Which of 14 crystals that contain mercury has a maximum zone-centre phonon frequency without LO shift of 247 cm⁻¹, within 10 cm⁻¹? The maximum zone-centre phonon frequency without LO shift is calculated with PBE in GPAW 26.7.0, one candidate at a time.

Earlier calculations give the following mean nearest-neighbour distances for the candidates.

\begin{tabular}{lr}
\hline
candidate & mean nearest-neighbour distance (Å) \\
\hline
CdHgTeS (P3m1) & 2.65 \\
Cd3HgSeS3 (P3m1) & 2.59 \\
ZnBeHgTe3 (P3m1) & 2.60 \\
ScInHgC2 (P-4m2) & 2.40 \\
HgSe2 (Pa-3) & 2.56 \\
Zn2NiHg (P4/mmm) & 2.61 \\
LiCuHgI4 (P222) & 2.70 \\
ZnCdHgS3 (P3m1) & 2.46 \\
CdHgTeSe (P3m1) & 2.75 \\
CuHg (CsCl type) & 2.80 \\
HgPb2TeO6 (Fm-3m) & 2.18 \\
Ag2Hg (P6/mmm) & 2.83 \\
Zn2HgTeSe2 (P3m1) & 2.54 \\
Cd2HgTe2Se (P3m1) & 2.78 \\
\hline
\end{tabular}

Guide for the choice: in earlier results for crystals that contain mercury, the maximum zone-centre phonon frequency without LO shift was mostly lower where the mean nearest-neighbour distance was larger.

We start with Cd3HgSeS3 and obtain 276 cm⁻¹. Above the target. Next is ZnBeHgTe3, whose mean nearest-neighbour distance is larger at 2.60 Å, with a result of 452 cm⁻¹. With ZnBeHgTe3 the result moved the wrong way, which shows that the mean nearest-neighbour distance does not account for everything. Since that is too high, Ag2Hg, with a larger mean nearest-neighbour distance of 2.83 Å, is next. Result: 136 cm⁻¹. A straight line through the last two results gives a target mean nearest-neighbour distance of about 2.75 Å. CdHgTeSe, at 2.75 Å, is the closest one left and yields 150 cm⁻¹. The result is below the target. We move to a smaller mean nearest-neighbour distance and take CdHgTeS (2.65 Å), which gives 242 cm⁻¹. The target is met by CdHgTeS, at 242 cm⁻¹, found after five runs.